Biaxial strain in the (0001) plane as a means of setting the mean nearest-neighbour distance of Al5As4P (R3m)

The aim is to find the biaxial strain in the (0001) plane at which Al5As4P (R3m) has a mean nearest-neighbour distance of 2.4404 Å, to within 0.0010 Å. Calculations were carried out with PET-OMat-S in UPET. Runs can be carried out at -1, -0.5, 0, +0.5 and +1 % and at no other settings.

A first calculation at 0 % gives a value of 2.4499 Å.

So far the value is too high. It is known that stretching a crystal usually moves its atoms apart. The search therefore continues with -0.5 %, and the result is 2.4436 Å.

The last step went in the right direction but not far enough, so the next run is at -1 %, which gives 2.4374 Å.

Neither -1 % nor -0.5 %, the two neighbouring settings whose results enclose 2.4404 Å, comes within the tolerance. The nearer result belongs to -1 % and amounts to 2.4374 Å. A linear estimate between the two points gives about -0.76 % for the target.

The table below lists each run described above, in the sequence in which it was performed.

\begin{tabular}{lr}
\hline
strain (\%) & mean nearest-neighbour distance (Å) \\
\hline
0 & 2.4499 \\
-0.5 & 2.4436 \\
-1 & 2.4374 \\
\hline
\end{tabular}